The task: among 13 crystals that contain antimony, find a crystal with a density of 8.13 g/cm³, within 0.20 g/cm³. MACE with MACE-MPA-0 calculates one candidate after another. The following table shows the mean atomic mass, known in advance for every candidate.

| candidate | mean atomic mass (u) |
|---|---|
| Al2SbAs (Cm) | 62.7 |
| MnCoSb4 (P2/m) | 100.2 |
| AlGaSbP (Pm) | 62.4 |
| Cu5Au3Sb8 (P-3m1) | 117.7 |
| LaSbSe2O (P4/nmm) | 86.9 |
| LiSbTe2 (P-3m1) | 96.0 |
| MgAgSb (half-Heusler) | 84.6 |
| ZrSb2 (Fddd) | 111.6 |
| TaSbO5 (P1) | 54.7 |
| AlGa7Sb2P6 (Pm) | 59.0 |
| BSbO3 (P2_1/m) | 36.1 |
| CaMg2Sb2 (P-3m1) | 66.4 |
| Ti3SbO2 (P-3m1) | 49.6 |

To choose among the candidates, the search uses what earlier results show for crystals that contain antimony, namely that a higher mean atomic mass mostly comes with a higher density.

We begin with Cu5Au3Sb8 and obtain 9.01 g/cm³.

This is too high, so the next candidate has a lower mean atomic mass: ZrSb2, with 111.6 u. It gives 8.06 g/cm³.

ZrSb2 meets the target with 8.06 g/cm³, after two runs.